## Screening films with (11-20) faces that contain selenium for a target electron affinity

Of 12 films with (11-20) faces that contain selenium, the aim was to identify one with an electron affinity of 3.327 eV, to within 0.050 eV. The electron affinity was obtained with r2SCAN in GPAW 26.7.0, candidate by candidate.

The band gap of each candidate was already known from earlier calculations and is listed below.

| candidate | crystal structure | film | band gap (eV) |
|---|---|---|---|
| MgSe(11-20) | wurtzite | 6.3 Å | 3.41 |
| GeSnTeSe(11-20) | R3m | 8.4 Å | 0.95 |
| Mg3HgSe2S2(11-20) | P3m1 | 10.4 Å | 2.20 |
| Sn2TeSe(11-20) | R-3m | 8.7 Å | 0.89 |
| CdHgSeS(11-20) | P3m1 | 8.5 Å | 1.57 |
| MgZnSeS(11-20) | R3m | 6.0 Å | 3.05 |
| Zn2TeSe(11-20) | P3m1 | 8.4 Å | 2.45 |
| CdPbTeSe(11-20) | R3m | 4.3 Å | 2.00 |
| Ge2SnTe2Se(11-20) | P3m1 | 8.4 Å | 0.93 |
| HgSe(11-20) | wurtzite | 8.9 Å | 1.12 |
| GeSnSeS(11-20) | R3m | 4.0 Å | 1.36 |
| CdSe(11-20) | wurtzite | 6.4 Å | 2.14 |

Earlier results for films with (11-20) faces that contain selenium showed that those with a larger band gap mostly had a smaller electron affinity, and this guided the choice of candidates.

The search began with GeSnTeSe(11-20), which gave 4.005 eV.

This was too high, so a crystal with a larger band gap was tried next: CdSe(11-20), with a band gap of 2.14 eV. It gave 3.944 eV.

Since the result was too high, the next candidate was chosen with a larger band gap. This was MgSe(11-20) (3.41 eV), which gave 2.886 eV.

A straight line through the last two results gave about 2.88 eV for the band gap at the target. The candidate left closest to this was MgZnSeS(11-20), at 3.05 eV, and it gave 3.156 eV.

As the result lay below the target, Zn2TeSe(11-20) was taken next for its smaller band gap of 2.45 eV, and it gave 3.330 eV.

This crystal met the target within the tolerance, which concluded the search after five runs.